Which of these 14 films that contain cadmium reaches an ionisation energy of 5.26 eV, within 0.07 eV? Candidates are calculated singly with PBE in VASP 6.6.1. A separate method, PBEsol, was used to relax the structures first.

Start from band gap, known for each candidate from earlier calculations.

```
candidate        crystal structure    film  band gap (eV)
Mg3Cd2O5(010)                 Immm   6.7 Å          1.680
CdSiN2(11-20)                  R3m   6.3 Å          0.732
CdHgTeS(11-20)                 R3m   8.7 Å          0.941
ZnCdSe2(010)                    Cm   8.3 Å          1.806
CdPbO2(010)                 P2_1/m   8.0 Å          2.123
CdTe(10-10)                 P3_121   9.1 Å          0.643
CaCd2As2(11-20)              P-3m1   8.7 Å          0.469
Cd2SnO4(010)                  Pbam  14.9 Å          0.589
MgZnCdO3(010)                   Cm  10.0 Å          1.311
Cd2PI(11-20)                   R3m   8.7 Å          1.444
NaLaCd4P4(100)                P2/m  14.0 Å          1.000
CdSe(11-20)               wurtzite   6.5 Å          1.817
CdSO4(100)                  Pmn2_1  16.3 Å          3.039
CdSbS2Br(010)                 C2/m   7.8 Å          1.864
```

Guide: in earlier results for films that contain cadmium, the ionisation energy is mostly higher where the band gap is larger.

First, NaLaCd4P4(100). Its ionisation energy comes out as 4.26 eV. This is too low, so a crystal with a larger band gap comes next: CdSbS2Br(010), with a band gap of 1.864 eV. It gives 6.07 eV. A straight line through the last two results puts the target at a band gap of about 1.477 eV. Of the crystals left, Cd2PI(11-20) comes nearest (1.444 eV), and it gives 5.30 eV. Its value matches 5.26 eV within the tolerance, so this is the crystal looked for.